Calculations with PBE in VASP are used to find the pressure at which the volume per atom of Pb2NCl (R-3m) is 22.77 Å³, within 0.06 Å³. The set of settings at which runs are possible is limited to 0, 1, 2 and 3 GPa.

The initial run is made at 3 GPa and yields 22.02 Å³.

The current value is too low. It is known that pressure lowers the volume per atom. The search therefore moves to 2 GPa, which yields 22.37 Å³.

From a linear estimate based on the last two runs, the target lies at about 0.9 GPa. The next run is therefore made at 1 GPa, the nearest available setting, and gives 22.76 Å³.

This value meets the target of 22.77 Å³ within the tolerance, and no further run is needed.